We want to find, among 10 crystals that contain chlorine, one with a volume per atom of 38.5 Å³, give or take 0.9 Å³. I calculate the volume per atom with PET-MAD-S 1.6 in UPET for one candidate after the other. Below, each candidate is listed with its mean atomic mass, which was known beforehand.

| candidate | mean atomic mass (u) |
|---|---|
| YBiCl6 (P4/mmm) | 63.8 |
| RbK2ScCl6 (Fm-3m) | 42.1 |
| NaClF2 (R-3m) | 24.1 |
| K4BrCl3 (R-3m) | 42.8 |
| Cs2SnPbBr2Cl4 (I4/mmm) | 89.3 |
| Na3ICl2 (P-3m1) | 44.5 |
| CaCl2 (rutile) | 37.0 |
| Rb5PCl2 (P4/mmm) | 66.2 |
| V2Cl (C222) | 45.8 |
| K5PS4Cl2 (Amm2) | 35.5 |

Earlier results for crystals that contain chlorine show that those with a higher mean atomic mass mostly have a larger volume per atom, so I used that to guide the choice. The first candidate was NaClF2, with a volume per atom of 15.9 Å³. Too low, so the search moved to a higher mean atomic mass. The next candidate, YBiCl6 with 63.8 u, gave 38.1 Å³. Since that is close enough to 38.5 Å³, this crystal is the one the search was meant to find, and the search ends after two runs.